Finding the biaxial strain in the (0001) plane that gives NbPI (P-6m2) a chosen density

The task here is to find the biaxial strain in the (0001) plane that brings the density of NbPI (P-6m2) to 6.40 g/cm³, with a tolerance of 0.01 g/cm³. The answer comes from calculations with PBE+D3(BJ) using VASP 6.6.1. Calculations are available only at the following settings: 0, +0.5, +1 and +1.5 %.

A first run at 0 % yields 6.51 g/cm³.

The value so far is too high. Since stretching a crystal usually lowers its density, the next setting should lie on the side this indicates, so we try +0.5 %. It gives 6.47 g/cm³.

Taking the last two runs and joining them with a straight line, we expect the target at roughly +1.37 %. The closest available setting, +1.5 %, gives 6.40 g/cm³.

This is within the tolerance of the target, so the search ends here.